The question is at what shear strain between [0001] and [1-100] the band gap of Ga7AsP6 (R3m) equals 0.825 eV, give or take 0.020 eV. Each run is a PBE calculation in VASP 6.6.1. Only a fixed set of settings can be run here: 0, +2.25, +4.5 and +6.75 %.

At 0 %, the result is 1.152 eV. We started at the end of the range, and the result came out too high. That leaves settings on one side only. Next is +4.5 %, which gives 1.004 eV.

Closer, but not there yet. We continue to +6.75 % and get 0.832 eV. Close enough to the target of 0.825 eV. The search ends after three runs.